Calculations with PBEsol in Quantum ESPRESSO 7.5 are used to find the pressure at which the density of TiSnPb2O6 (Pmm2) comes to 8.81 g/cm³, to within 0.02 g/cm³. Calculations are available only at 0, 2, 4, 6 and 8 GPa.

Starting at 8 GPa, the calculation gives 9.04 g/cm³. Because pressure raises the density, a value that is too high points to 6 GPa as the next setting. This run gives 8.93 g/cm³. A linear estimate from the last two runs places the target at about 3.8 GPa. The run is made at 4 GPa, the nearest available setting, and gives 8.82 g/cm³. With this result inside the tolerance, the search is complete after three runs.

All runs are listed in the following table in the order of their execution.

| pressure (GPa) | density (g/cm³) |
|---|---|
| 8 | 9.04 |
| 6 | 8.93 |
| 4 | 8.82 |